The aim is to find the thickness of a film with (101) faces at which the mean nearest-neighbour distance of Zr2Al (I4/mcm) reaches 2.842 Å, to within 0.001 Å. The mean nearest-neighbour distance is calculated with PET-MAD-S 1.6 in UPET 0.3.1. Calculations are available only at the following settings: 4.2, 8.5, 12.7 and 16.9 Å.

Starting at 12.7 Å, the result is 2.837 Å.

The value is too low. As a single run gives no direction, a second is made at 16.9 Å, giving 2.842 Å. That is close enough to 2.842 Å, and no further runs are made. In total two runs were needed.